The search seeks, among 16 crystals of space group P-1 that contain oxygen, one with a volume per atom of 12.0 Å³ to within 0.2 Å³, calculating each candidate in turn with PBE+U in VASP.

The mean atomic mass of each candidate is already known:

<table>
<tr><th>candidate</th><th>mean atomic mass (u)</th></tr>
<tr><td>Ta2Mn2CuO8</td><td>51.02</td></tr>
<tr><td>Mn4Fe3PtO12</td><td>38.72</td></tr>
<tr><td>Ni3As4O14</td><td>33.32</td></tr>
<tr><td>LiMn2Ge3O9</td><td>31.91</td></tr>
<tr><td>K3Mn2NiO6</td><td>31.82</td></tr>
<tr><td>V4Mn2Fe3O18</td><td>28.49</td></tr>
<tr><td>MnHg2TeO6</td><td>67.97</td></tr>
<tr><td>Rb4CoO3</td><td>56.10</td></tr>
<tr><td>Li3MnB3O7</td><td>15.73</td></tr>
<tr><td>Cs2CrGe3O9</td><td>45.31</td></tr>
<tr><td>MnAs3O9</td><td>32.59</td></tr>
<tr><td>Mn2SbO4</td><td>42.23</td></tr>
<tr><td>V4Mn3Fe2O18</td><td>28.45</td></tr>
<tr><td>VCrMoO7</td><td>31.09</td></tr>
<tr><td>Na2Mn3O7</td><td>26.90</td></tr>
<tr><td>NbVO2F3</td><td>33.26</td></tr>
</table>

For crystals of space group P-1 that contain oxygen, earlier results indicate that the volume per atom mostly rises with the mean atomic mass: a higher mean atomic mass usually means a larger volume per atom. This informs the selection.

Starting with Rb4CoO3, the result is 23.9 Å³.

The value is too high. Li3MnB3O7 is calculated next, because its mean atomic mass of 15.73 u is lower. The result is 10.2 Å³.

A straight line through the last two results puts the target at a mean atomic mass of about 21.03 u. Of those left, Na2Mn3O7 comes nearest (26.90 u) and gives 12.0 Å³.

It is thus the crystal sought, found after three runs.